The question is which of 11 crystals of three elements reaches a density of 4.55 g/cm³, within 0.20 g/cm³. Candidates are calculated one after another using r2SCAN in GPAW 26.7.0.

The mean atomic mass is already known for every candidate and is listed below.

```
candidate	mean atomic mass (u)
SrHBr (P4/nmm)	56.2
ZrTiGe2 (P-6m2)	71.1
CuAgS (Cmcm)	67.8
AlB3N4 (P-43m)	14.4
ScTlGe (half-Heusler)	107.3
TiSnSe4 (I-4)	80.4
Si4GeC3 (Amm2)	27.6
HgPb2H6 (I4/mmm)	69.0
Al2Cu5Pt (R-3m)	70.8
Sc4As3P (Pm-3m)	54.4
Y3H5C (P-62m)	31.5
```

Earlier results for crystals of three elements show that those with a higher mean atomic mass mostly have a higher density. This guides the choice. Al2Cu5Pt is calculated first and gives 9.28 g/cm³. The value lies above the target. A lower mean atomic mass is called for, and AlB3N4, at 14.4 u, gives 3.43 g/cm³. Linear estimate from the last two results: a mean atomic mass of about 25.2 u. Next is Si4GeC3 (27.6 u), the closest left, with 3.61 g/cm³. To raise the result, the next crystal has a higher mean atomic mass: Y3H5C, at 31.5 u. Its calculation gives 4.07 g/cm³. That is below the target, so the next candidate should have a higher mean atomic mass: Sc4As3P, whose mean atomic mass is 54.4 u. It gives 4.50 g/cm³. That matches the target of 4.55 g/cm³ within the tolerance. Search done after five runs.